Objective: find the strain along [100] under uniaxial stress at which the mean nearest-neighbour distance of Al2In2As3N (Pm) reaches 2.2531 Å, within 0.0005 Å. Method: LDA calculations in VASP. Only the settings -2.4, -1.2, 0, +1.2 and +2.4 % can be run.

Starting at 0 %, the calculation gives 2.2490 Å.

Status: too low. Because stretching a crystal usually moves its atoms apart, the search moves to +1.2 %, which yields 2.2514 Å.

The last two runs, joined by a straight line, give an estimate of about +2.1 %. The next run is at +2.4 %, the nearest setting available, and gives 2.2541 Å.

The results for the adjacent settings +1.2 % and +2.4 % enclose 2.2531 Å, yet each lies outside the tolerance. The closest result belongs to +2.4 % and amounts to 2.2541 Å. Joining the two results by a straight line gives an estimate of about +2.0 % for the target.

The table below lists every run described above, in order of execution.

| strain (%) | mean nearest-neighbour distance (Å) |
|---|---|
| 0 | 2.2490 |
| 1.2 | 2.2514 |
| 2.4 | 2.2541 |